Screening crystals of four elements for a target band gap

One candidate at a time, the band gap is calculated with PBEsol in VASP until one of 12 crystals of four elements gives 3.5 eV within 0.1 eV.

Earlier calculations give the following formation energy for the candidates.

| candidate | structure | formation energy (eV/atom) |
|---|---|---|
| Cs2SnBr4Cl2 | I4/mmm | -1.471 |
| K2NbBiO6 | R3 | -1.904 |
| Zr2InAuO6 | Pmm2 | -2.188 |
| SnPbTeO2 | I4mm | -0.941 |
| NiCuSe2S2 | P2/m | -0.214 |
| YSc4GaN6 | P2/m | -1.665 |
| BaHfFeO4 | I4mm | -2.479 |
| CdSn2Pb3Se6 | Cmmm | -0.484 |
| Zn5CdSe2S4 | Cm | -0.722 |
| GdY3Sc4O12 | Pm | -3.657 |
| Sc2AlGaN4 | R3m | -1.384 |
| MgNbVO6 | Cm | -2.643 |

The choice of candidate relies on earlier results for crystals of four elements, in which a higher formation energy mostly came with a smaller band gap. The first candidate, CdSn2Pb3Se6, gives 0.0 eV. A lower formation energy should raise the result. Candidate GdY3Sc4O12 (-3.657 eV/atom) gives 3.5 eV. This crystal is the one sought. Search complete.